We want the pressure at which the density of MgCu4Sn (F-43m) comes to 8.612 g/cm³, give or take 0.040 g/cm³, and we are finding it with PBEsol in SIESTA 5.4.2. Only 0, 4, 8 and 16 GPa are open to us as settings for the runs.

At 0 GPa, the starting point, the result is 7.781 g/cm³. Our current value is too low, and pressure raises the density. That tells us which side to search, so the next setting was 8 GPa, giving 8.233 g/cm³.

From the last two points, a straight line hits the target at roughly 14.7 GPa. The closest setting on offer is 16 GPa, with a result of 8.604 g/cm³. With that inside the tolerance, we can stop. The search used three runs altogether.

The runs above are summed up in the table that follows, in the order we ran them.

```
pressure (GPa)  density (g/cm³)
0                         7.781
8                         8.233
16                        8.604
```